Which strain along [100] under uniaxial stress gives NaGaSi2O6 (C2/c) a band gap of 5.825 eV within 0.006 eV? Calculations with HSE06@PBE in GPAW answer this. The crystal structures had been relaxed with PBE before these calculations. No settings other than 0, +0.75, +1.5 and +2.25 % can be run.

At 0 %, the first calculation yields 5.948 eV. Too high a value from the first run, made at the outermost setting, leaves one side to search. Running +0.75 % next yields 5.907 eV. The last two runs, joined by a straight line, point to about +2.25 %. At +2.25 %, the nearest setting available, the result is 5.824 eV. This is within the tolerance, so the search ends after three runs.